# Finding a crystal with a set maximum zone-centre phonon frequency without LO shift among crystals that contain nitrogen

I search 8 crystals that contain nitrogen for a maximum zone-centre phonon frequency without LO shift of 578 cm⁻¹ ± 8 cm⁻¹, calculating one candidate after another with MACE-MPA-0 in MACE 0.3.16. The table below lists the mean nearest-neighbour distance of every candidate, taken from earlier calculations.

```
candidate  structure  mean nearest-neighbour distance (Å)
Y3AlN4          R-3m                                2.341
Al3WN4         P-6m2                                2.065
HfW5CN5         P3m1                                2.187
AlGaB2N4       P-42m                                1.707
Ti3Mo2N5      I4/mmm                                2.115
Sc4VN5          R-3m                                2.187
Ti2AlN3       P6_3mc                                1.938
Na4OsSN2      P4/mmm                                2.373
```

I rely on a trend from earlier results for crystals that contain nitrogen: those whose mean nearest-neighbour distance is larger mostly have a maximum zone-centre phonon frequency without LO shift that is lower.

My first run is for Sc4VN5. The maximum zone-centre phonon frequency without LO shift is 635 cm⁻¹.

Too high. I pick Y3AlN4, with a larger mean nearest-neighbour distance of 2.341 Å, and get 579 cm⁻¹.

It matches the target of 578 cm⁻¹, and I stop after two runs.